The question is at which share of P replaced by As the shear modulus of Al2GaP3 (Imm2) reaches 41.35 GPa, within 0.50 GPa. We answer it with PBE calculations in the unnamed plane-wave code. No settings other than 0, 33.3, 66.7 and 100 % can be used for a run.

We begin with 66.7 %, which yields 42.70 GPa. This is too high, and one point alone does not tell us which way to move. The second run, at 33.3 %, gives 45.37 GPa. Since the result moved away from the target, we switch sides and run at 100 %, which yields 40.13 GPa. Between 66.7 % and 100 % there is no further setting to try. Their results bracket the target of 41.35 GPa, but neither lies within the tolerance, so the search stops here. We report 100 % as the closest, with 40.13 GPa, and note that a linear interpolation places the target at about 84 %.